Which biaxial strain in the (0001) plane gives Cs2O (R-3m) a volume per atom of 33.8 Å³, to within 0.1 Å³? Calculations with MS2 in VASP 6.6.1 are used to find out. Consider only -3.6, -2.4, -1.2 and 0 %, since runs at any other setting are not possible here.

Start with 0 %. The result is 35.0 Å³. The value so far is too high. Since stretching a crystal usually gives it more volume, the next setting is -1.2 %. It gives 34.6 Å³. From the last two runs, a linear estimate gives -3.6 %. The run at the nearest setting, -3.6 %, yields 33.8 Å³. The result is within the tolerance of the target value, so no further run is needed. The search took three runs.